# Matching a target ionisation energy within films with (010) faces

This entry searches 8 films with (010) faces for one whose ionisation energy is 6.6 eV to within 0.1 eV. Candidates are calculated one after another with PBEsol, using GPAW 26.7.0. The following table gives, for each candidate, the mean nearest-neighbour distance obtained in earlier calculations.

```
candidate        crystal structure    film  mean nearest-neighbour distance (Å)
CdHg2Te3(010)                 Imm2   6.9 Å                               2.7696
Ge2SnSe3(010)                   Cm   4.0 Å                               2.5927
Li2Ga2Se3S(010)                 Cm   5.9 Å                               2.3454
Y2Si2O7(010)                P2_1/c  10.8 Å                               1.7404
ZrHfS4(010)                 P2_1/c  12.5 Å                               2.4587
ZnGeN2(010)                 Pna2_1   6.4 Å                               1.8542
CuAsS(010)                    Pnma   3.8 Å                               2.2094
Al4As3P(010)                    Cm   4.0 Å                               2.3577
```

Earlier results for films with (010) faces show that those with a larger mean nearest-neighbour distance mostly have a lower ionisation energy, and this guides the choice of candidates. Starting with Li2Ga2Se3S(010), the calculation gives 5.8 eV. That is too low, so a crystal with a smaller mean nearest-neighbour distance is chosen next: ZnGeN2(010), whose mean nearest-neighbour distance is 1.8542 Å. It gives 6.0 eV. The value is too low, which points to a smaller mean nearest-neighbour distance. The next choice, Y2Si2O7(010) at 1.7404 Å, yields 6.5 eV. The result lies within the allowed deviation from the target, and this crystal ends the search.